Which of 8 crystals that contain germanium has a band gap of 1.943 eV, within 0.080 eV? Candidates are calculated one after another with PBE in GPAW. Known values of the formation energy from earlier calculations are collected for all candidates here.

| candidate | structure | formation energy (eV/atom) |
|---|---|---|
| Zn2WGeO6 | R3 | −1.5666 |
| Mg2Zn2Ge3SnO12 | R3 | −1.8026 |
| Hf5GeN8 | Pm | −1.1775 |
| GePb2C | P3m1 | 0.9960 |
| GeTe | rock salt | −0.0776 |
| Cs2GePbI6 | P4/m | −1.0551 |
| Zr2GeSn | P3m1 | −0.0274 |
| Zn2SiGeAs4 | I-4 | −0.1796 |

For crystals that contain germanium, earlier results show that the band gap is mostly smaller where the formation energy is higher. This rule guides which candidate comes next.

For Hf5GeN8, the first candidate, the calculation gives 1.204 eV. With the result too low, Mg2Zn2Ge3SnO12 is chosen for its lower formation energy of −1.8026 eV/atom. It returns 2.410 eV. A straight line through the last two results puts the target at a formation energy of about −1.5605 eV/atom. Of the remaining candidates, Zn2WGeO6 comes nearest (−1.5666 eV/atom) and gives 1.990 eV. Here the crystal that was looked for is found, and no further candidates are needed.